Calculations with PBEsol in GPAW 26.7.0 are used to find which of 13 crystals that contain molybdenum has a formation energy of -1.078 eV/atom. Candidates are taken one by one, and a deviation of up to 0.060 eV/atom is accepted.

The table below gives the mean nearest-neighbour distance of every candidate, taken from earlier calculations.

<table>
<tr><th>candidate</th><th>structure</th><th>mean nearest-neighbour distance (Å)</th></tr>
<tr><td>TaNbMo2</td><td>C2/m</td><td>2.741</td></tr>
<tr><td>PtMoSi</td><td>I4mm</td><td>2.552</td></tr>
<tr><td>Nb5Mo3</td><td>R32</td><td>2.630</td></tr>
<tr><td>WMo3</td><td>P4/mmm</td><td>2.714</td></tr>
<tr><td>RuMo7</td><td>Im-3m</td><td>2.697</td></tr>
<tr><td>Ti3Nb2MoN6</td><td>P4/mmm</td><td>2.112</td></tr>
<tr><td>Ti4Ta2NbMoC8</td><td>Pm</td><td>2.171</td></tr>
<tr><td>Ti3Al2MoN2</td><td>P3m1</td><td>2.245</td></tr>
<tr><td>AgIrRuMo</td><td>P3m1</td><td>2.665</td></tr>
<tr><td>MoO3</td><td>P4/nmm</td><td>1.792</td></tr>
<tr><td>Ta2W3Mo</td><td>Cmm2</td><td>2.723</td></tr>
<tr><td>TiMoGe4</td><td>P2/c</td><td>2.585</td></tr>
<tr><td>Ta2ReMoP4</td><td>P3m1</td><td>2.460</td></tr>
</table>

Earlier results for crystals that contain molybdenum show that those with a larger mean nearest-neighbour distance mostly have a higher formation energy. This guides the choice of the next candidate.

The first candidate is TaNbMo2. Its formation energy comes out as -0.092 eV/atom. The result is above the target. A crystal with a smaller mean nearest-neighbour distance is next, Ti3Al2MoN2 at 2.245 Å, and it gives -1.054 eV/atom. That settles it: this is the crystal that was looked for.